I want to find which of the 13 crystals that contain vanadium reaches a minimum direct gap of 1.42 eV, within 0.10 eV. To answer this I calculate one candidate at a time with PBE in Quantum ESPRESSO.

From earlier calculations I already have the formation energy of every candidate. They are listed here.

| candidate | structure | formation energy (eV/atom) |
|---|---|---|
| TaVO5 | P4/nmm | -2.6083 |
| Sr2VBiO6 | I4/m | -2.2492 |
| Li2VCo3O8 | R-3m | -1.6217 |
| Ca2ScVO6 | I4/m | -2.9274 |
| V3Al3N8 | R-3m | -0.7856 |
| VBi2AsO8 | I-4 | -1.5983 |
| VGaO4 | Cmmm | -1.9947 |
| Hf2VAlO8 | I-4 | -2.9894 |
| Li3VO4 | Pmn2_1 | -2.3988 |
| Li2V4O11 | C2/m | -2.2961 |
| VAlO4 | P6_3mc | -2.6514 |
| TaVSe5 | Pmm2 | -0.4106 |
| VInC2 | R3m | 0.6098 |

Earlier results for crystals that contain vanadium show that those with a higher formation energy mostly have a smaller minimum direct gap. This relation guides the choice among the candidates. For Sr2VBiO6, the first candidate, I get 0.95 eV. That is too low, so the next candidate should have a lower formation energy. I chose VAlO4, whose formation energy is -2.6514 eV/atom. It gives 3.32 eV. A linear estimate from the last two results points to a formation energy near -2.3290 eV/atom. The closest remaining crystal is Li2V4O11, at -2.2961 eV/atom, which gives 1.49 eV. That is within tolerance of the target, so this is the crystal the search was for.